Determination of the biaxial strain in the (0001) plane that yields a target in-plane stress in La3AgGeS7 (P6_3)

The question addressed here is at which biaxial strain in the (0001) plane the in-plane stress of La3AgGeS7 (P6_3) reaches 1.69 GPa, within 0.20 GPa. It is answered by SevenNet-0+D3(BJ) calculations in SevenNet. Calculations can be carried out only at -2, -1, +1 and +2 %.

At +1 %, the first calculation yields 0.84 GPa.

The current value is too low. It is known that more stretching needs more tensile stress. The search therefore moves to +2 %, which yields 1.76 GPa.

Since this is within the tolerance, the search terminates here, having required two runs.